Calculations with PBEsol+DMFT in w2dynamics are performed on one candidate at a time to find which of 15 crystals that contain cobalt has a maximum lasting d-shell moment of 0.543 μB, within 0.100 μB. The crystal structures had previously been relaxed with PBEsol. The DMFT results are for the paramagnetic state at 600 K. The maximum instantaneous d-shell moment of each candidate, known from earlier calculations, is listed in the following table.

| candidate | max. instantaneous moment of a d shell (μB) |
|---|---|
| CoCuPdPt (Pmmm) | 2.0 |
| Co3NiCu4 (Pm) | 1.7 |
| CoNi4 (C2/m) | 1.7 |
| CoNi4Cu3O8 (R-3m) | 1.8 |
| Cr2CoSe4 (C2/m) | 3.4 |
| Ba2CoAg2Se2O2 (I4/mmm) | 2.7 |
| Co6CuPd (Pmm2) | 1.6 |
| Co8Pt (I4/mmm) | 1.6 |
| Mn4Co3Ni (P4/mmm) | 3.6 |
| Mn4Al5Co (P4/mmm) | 2.8 |
| Co3InN (Pm-3m) | 1.5 |
| InCo4Sn2Sb (I4/mmm) | 1.3 |
| NbCo2 (cubic Laves) | 1.8 |
| Al5Co4Pt (P4/mmm) | 1.3 |
| FeCo6Pd (Pmm2) | 2.6 |

The choice of candidates was guided by earlier results for crystals that contain cobalt, according to which those with a larger maximum instantaneous d-shell moment mostly show a larger maximum lasting d-shell moment.

The first candidate is InCo4Sn2Sb, for which a maximum lasting d-shell moment of 0.202 μB is obtained. This result is too low, so a crystal with a larger maximum instantaneous d-shell moment is taken next: Co6CuPd, with a maximum instantaneous d-shell moment of 1.6 μB. It gives 0.898 μB. This result is too high, so a crystal with a smaller maximum instantaneous d-shell moment is taken next: Co3InN, with a maximum instantaneous d-shell moment of 1.5 μB. It gives 0.508 μB. This crystal is therefore the one that was sought, and the search was concluded after three runs.